**Selecting among crystals of space group P2_1/m by formation energy**

Which of 14 crystals of space group P2_1/m has a formation energy of -1.984 eV/atom, within 0.060 eV/atom? To answer this, the candidates are calculated one at a time with PBEsol in VASP.

Below, the mean nearest-neighbour distance of each candidate is given. All values stem from earlier calculations.

```
candidate	mean nearest-neighbour distance (Å)
Pb3TeSe2	3.08
NiPtSiGe	2.36
PbTeO3	2.02
Pt4Si3Ge	2.43
Na3MnPCO7	1.69
MgSn3O4	2.11
Y2Si2O7	1.73
Sc3BN4	1.87
YIn3N4	2.31
VNiTe4	2.56
Li2H4BrClO2	1.44
ZrTiS4	2.47
CoNiPd2Si4	2.36
Sc3InN4	2.23
```

Among crystals of space group P2_1/m, the mean nearest-neighbour distance and the formation energy mostly rise together. So a larger mean nearest-neighbour distance points to a higher formation energy. This guides the next choice.

1. First, Pb3TeSe2 is calculated. The result is -0.479 eV/atom.
2. This is too high. So the next candidate should have a smaller mean nearest-neighbour distance. It is YIn3N4, with a mean nearest-neighbour distance of 2.31 Å. It gives -0.380 eV/atom.
3. For YIn3N4, the value moved away from the target, against the rule. The mean nearest-neighbour distance alone does not decide the result. The search continues. To bring the value down, I pick Na3MnPCO7, with a smaller mean nearest-neighbour distance (1.69 Å), and get -1.985 eV/atom.

The search ends with Na3MnPCO7. Its value, -1.985 eV/atom, lies within the tolerance. It took three runs.